Which thickness of a film with (110) faces gives MoSiGe (I4mm) the required surface energy

The task is to find the thickness of a film with (110) faces at which the surface energy of MoSiGe (I4mm) reaches 1.907 J/m², within 0.004 J/m². PBE calculations in GPAW provide the answer. The available runs cover 4.6, 7, 9.3 and 11.6 Å and no settings in between.

Starting at 4.6 Å, the result is 1.819 J/m². The search opens at the extreme end of the range, and the result there is too low. That leaves settings on one side only. We run 9.3 Å next and obtain 1.884 J/m².

We need to go further in the same direction and run 11.6 Å, which returns 1.908 J/m². The run at 11.6 Å returns 1.908 J/m², which meets the target of 1.907 J/m². We stop after three runs.